Pressure and the density of NiAs (NiAs type)

Target: a density of 8.68 g/cm³ (within 0.03 g/cm³) for NiAs (NiAs type). The pressure is varied and each setting is calculated with PBEsol in the unnamed plane-wave code. Calculations are available only at 0, 5, 10 and 15 GPa.

The first run, at 10 GPa, gives 8.47 g/cm³.

The last result is too low. As pressure raises the density, the next candidate is 15 GPa, whose run gives 8.68 g/cm³. With this run the target of 8.68 g/cm³ is reached within the tolerance, after two runs in all.